This section asks one question. What pressure gives MgAuSn (half-Heusler) a density of 8.811 g/cm³, within 0.030 g/cm³? Runs with PBE+D3(BJ) in CP2K 2026.2 settle it. We can compute results at 0, 1.5, 3, 4.5 and 6 GPa, and at no other setting.

First, a run at 1.5 GPa. It gives 8.538 g/cm³. A value that is too low calls for a change of setting. Since pressure raises the density, the change went toward 3 GPa. This gave 8.689 g/cm³. By a linear estimate from the last two runs, the target lies near 4.2 GPa. The closest setting is 4.5 GPa. Its result is 8.830 g/cm³. This matches the target within the tolerance, so the search ends after three runs.